# Which share of Sn replaced by Al brings TiWSn4 (Fdd2) to the desired formation energy

For TiWSn4 (Fdd2), the aim was to find the share of Sn replaced by Al at which the formation energy reaches -0.038 eV/atom, to within 0.008 eV/atom. The calculations were made with PET-OMAD-S in UPET 0.3.1. As it stands, we can compute results at 0, 25, 50 and 75 % and at no other settings.

I began at 0 %, which gave -0.099 eV/atom.

50 % was tried next, because the first run, made at the end of the range of settings, gave a value that was too low and left candidates on one side only. It gave 0.008 eV/atom.

A linear estimate based on the last two runs gives about 29 %, so I took the nearest available setting, 25 %. It gave -0.040 eV/atom.

With this result the target is met within the tolerance, after three runs.